At which strain along [111] under uniaxial stress does the density of CoSi (P2_13) reach 6.85 g/cm³, within 0.01 g/cm³? Calculations with OFR2 in VASP answer this. Calculations are available only at the following settings: -1, 0, +1 and +2 %.

The first run, at 0 %, gives 6.88 g/cm³. The value so far is too high. Since stretching a crystal usually lowers its density, the next setting lies on the side that corrects this, and it is +1 %. It gives 6.85 g/cm³. The result meets the target of 6.85 g/cm³ within the tolerance, which ends the search after two runs.